How to find the biaxial strain in the (001) plane that gives MgRuSn4 (I4/mcm) a wanted in-plane stress

At which biaxial strain in the (001) plane does the in-plane stress of MgRuSn4 (I4/mcm) reach 3.5 GPa, within 0.4 GPa? We answer this with calculations using PBE in the unnamed plane-wave code. Runs are available at -2.4, -1.2, +1.2 and +2.4 % and at no other settings.

A first calculation at −2.4 % yields −4.1 GPa.
A value that is too low can be corrected with some basic physics: more stretching needs more tensile stress. So we move to −1.2 %. This gives −1.9 GPa.
The straight line through our last two points crosses the target near +1.7 %. Running at +1.2 %, the closest setting, gives 1.8 GPa.
A straight line through the last two runs reaches the target at about +2.3 %. The nearest available setting is +2.4 %, which gives 3.5 GPa.
That is within the tolerance, and no further runs are needed.